Tuning the lattice parameter a of Sr2ZrPbO6 (Fm-3m) by pressure

Target: a lattice parameter a of 8.25 Å for Sr2ZrPbO6 (Fm-3m), with a tolerance of 0.01 Å. The setting to vary is the pressure, and the calculations use r2SCAN in VASP 6.6.1. Only the settings 0, 2.5, 5 and 7.5 GPa are available, so the search is limited to these values.

Run one is at 2.5 GPa. It gives 8.33 Å. The current value is too high. From physics, pressure usually shortens the lattice parameters. That points us to 5 GPa, and the run gives 8.29 Å.

A straight line through the last two runs reaches the target at about 7.5 GPa. The nearest available setting is 7.5 GPa, which gives 8.25 Å. The value lies within the tolerance of the target, so no further runs are needed.